Our task is to find a crystal. It should have a formation energy of -0.91 eV/atom, within 0.05 eV/atom. The candidates are 10 crystals of space group P2/m, and we calculate them one by one with SevenNet-l3i5 in SevenNet 0.13.0. The next table shows one known value per candidate. It is the mean nearest-neighbour distance, taken from earlier calculations.

```
candidate	mean nearest-neighbour distance (Å)
YAl2GaN4	2.0912
GaInAg2O4	2.0766
FeRuS4	2.2268
NbWMo2	2.7335
AlAuSb4O12	2.0276
AlCuSb4O12	2.0200
Pb6Se5S	3.0752
MnCrB8	1.7883
Al2RhRu	2.5698
FeCo2Pt	2.5887
```

The mean nearest-neighbour distance is a good guide here. For crystals of space group P2/m, earlier results show that a larger mean nearest-neighbour distance mostly means a higher formation energy. We choose candidates with this in mind.

1. First we calculate NbWMo2. The result is -0.10 eV/atom.
2. The target is lower than this. We move to a crystal with a smaller mean nearest-neighbour distance. That is GaInAg2O4, at 2.0766 Å. The result is -1.12 eV/atom.
3. By a straight line through the last two points, the target lies near 2.2118 Å in mean nearest-neighbour distance. FeRuS4 (2.2268 Å) is nearest and gives -0.48 eV/atom.
4. A linear estimate from the last two results places the target near a mean nearest-neighbour distance of 2.1259 Å. The closest remaining candidate is YAl2GaN4, at 2.0912 Å, giving -0.92 eV/atom.

Here we have found the crystal we were looking for. No more candidates need checking.